Looking through crystals of space group P3m1 for a set volume per atom

Which of 11 crystals of space group P3m1 has a volume per atom of 9.4 Å³, within 0.3 Å³? The volume per atom is calculated with rev-vdW-DF2 in Quantum ESPRESSO, one candidate at a time.

We already know the mean atomic mass of all candidates. Here it is:

```
candidate    mean atomic mass (u)
W4TeSe4S3                     106
NbW3SeS7                       79
WMo3Te2Se6                    100
Pt4Te5SeS2                    130
Ge2Sn2Pb3C3                   104
Al2B4PN5                       17
InBiS2                         97
SiGe5C2                        52
GaGe2SbS5                      55
WSbS3                          80
Ga4Se3S                        68
```

For crystals of space group P3m1, the mean atomic mass and the volume per atom tend to rise together. Earlier results show that a higher mean atomic mass mostly means a larger volume per atom. The search follows that hint. We start with Ge2Sn2Pb3C3. The calculation gives 22.5 Å³. That is too high, so the next candidate should have a lower mean atomic mass. The choice is SiGe5C2, whose mean atomic mass is 52 u. It gives 16.6 Å³. The result is too high. The next pick is Al2B4PN5, with a lower mean atomic mass of 17 u. It returns 9.4 Å³. This crystal is the one the search was looking for.